**Finding a suitable elastic constant C13 among crystals that contain ruthenium**

The aim is to find, among 15 crystals that contain ruthenium, a crystal whose elastic constant C13 is 94.30 GPa to within 5.00 GPa. Candidates were calculated one after another using SevenNet-l3i5 in SevenNet 0.13.0.

The table below gives, for each candidate, the mean nearest-neighbour distance obtained in earlier calculations.

```
candidate   structure  mean nearest-neighbour distance (Å)
TaNb2Ru2W        P4mm                                 2.75
Co2RuSi6        P-3m1                                 2.30
CoNiPtRu3        P4mm                                 2.57
Ni3RuSi8       P4/mmm                                 2.35
Cu3Ru2           R-3m                                 2.59
NiRuGe2        P4/mmm                                 2.57
Zr2RuN3         P-3m1                                 2.25
Sr2NbRuO6      P4/mmm                                 2.15
CoIrRu2Si8        R3m                                 2.38
Sc2RuBiO6          R3                                 2.09
Co3RuSi3Ge         R3                                 2.33
TiNbRu2        P4/mmm                                 2.69
BaRu2SnO6      P4/mmm                                 2.16
NiRuSi2        P4/mmm                                 2.49
RuBiO3            R3m                                 2.08
```

Earlier results for crystals that contain ruthenium show that those with a larger mean nearest-neighbour distance mostly have a higher elastic constant C13. This tendency guides the choice of the next candidate. Starting with Zr2RuN3, the result is 184.90 GPa. The next candidate is RuBiO3, selected for its smaller mean nearest-neighbour distance of 2.08 Å, since the previous value was too high. Its result is 92.53 GPa. This is the crystal that was looked for, and the search concludes after two runs.